The biaxial strain in the (001) plane at which the minimum direct gap of Sr3Ti2O7 (I4/mmm) reaches 2.108 eV, within 0.007 eV, was sought by calculations at the AM05 level with SIESTA. Structural relaxation had been performed with PBE before the calculations reported here. Runs are available at -2, -1, 0, +1 and +2 % only.

The search was started at +2 %. The result was 2.078 eV.

A value below the target was obtained in the first run, which used a setting at one end of the range. The search is therefore continued on the one remaining side, with +1 %. The result is 2.106 eV. This lies within the tolerance, and the search is ended.